Which of 9 crystals that contain calcium has a formation energy of −0.71 eV/atom, within 0.06 eV/atom? We calculate the formation energy with PBEsol in VASP, one candidate at a time.

Earlier calculations give the mean nearest-neighbour distance of each candidate, listed in the table below.

| candidate | structure | mean nearest-neighbour distance (Å) |
|---|---|---|
| CaCdS2O8 | Amm2 | 1.621 |
| CaSb2O6 | P-31m | 2.048 |
| Ca3Ga | Fm-3m | 3.358 |
| Ca12SiSn3O4 | Im-3m | 2.571 |
| SrCaN | P2/m | 2.457 |
| Ca2AgBiO4 | Pmc2_1 | 2.222 |
| CaCr2O4 | spinel | 2.029 |
| CaZrO3 | Cmcm | 2.146 |
| Ca2GaAgTe4 | I-42m | 2.753 |

We pick candidates with one trend in mind. In earlier results for crystals that contain calcium, a larger mean nearest-neighbour distance mostly came with a higher formation energy.

The first candidate is CaCr2O4, and its formation energy comes out as −2.31 eV/atom. The value is too low, so we choose Ca2GaAgTe4, which has a larger mean nearest-neighbour distance of 2.753 Å. The calculation gives −0.72 eV/atom. We have found it: Ca2GaAgTe4, with −0.72 eV/atom, after two runs.